**Picking out one of the crystals of space group P2/m by its bulk modulus**

Here we have 12 crystals of space group P2/m, and we want the one whose bulk modulus is 16 GPa, within 1 GPa. We'll compute bulk modulus candidate by candidate with PBE+D3(BJ) in the unnamed plane-wave code.

Earlier calculations give us the volume per atom for each candidate, listed here:

| candidate | volume per atom (Å³) |
|---|---|
| HfPtS4 | 19.842 |
| PtReS4 | 17.431 |
| In4Se3S3 | 24.131 |
| HfTaSe4 | 22.411 |
| Al2PBrCl2 | 26.344 |
| CaCdCl4 | 26.281 |
| ZrHf2TiS8 | 20.874 |
| TaSnS4 | 21.366 |
| TiSnTe4 | 28.668 |
| CaCdBr4 | 30.430 |
| ZrPtS4 | 19.723 |
| PtSnSe2S2 | 21.617 |

Earlier results for crystals of space group P2/m show that those with a larger volume per atom mostly have a lower bulk modulus. We can use that to guide the choice.

First up is HfTaSe4: 42 GPa.

Since the result is above the target, we pick CaCdBr4 with its larger volume per atom of 30.430 Å³. That gives 17 GPa.

So this is the crystal we were looking for.